# Minimum direct gap of Mo4Se7S (P3m1) as a function of biaxial strain in the (0001) plane, and where it meets the target

The task was to find, by calculation with PBE+D3(BJ) in GPAW, the biaxial strain in the (0001) plane at which Mo4Se7S (P3m1) has a minimum direct gap of 0.93 eV within 0.01 eV. I should say that runs are possible at -0.5, 0, +0.5 and +1 % and at nothing in between.

At 0 %, the first calculation gave 0.99 eV.

This is above the target, but a single run doesn't show which way to move. A second run at +0.5 % gave 0.94 eV. That meets the target within the tolerance, so there was no need to go further. In all, the search used two runs.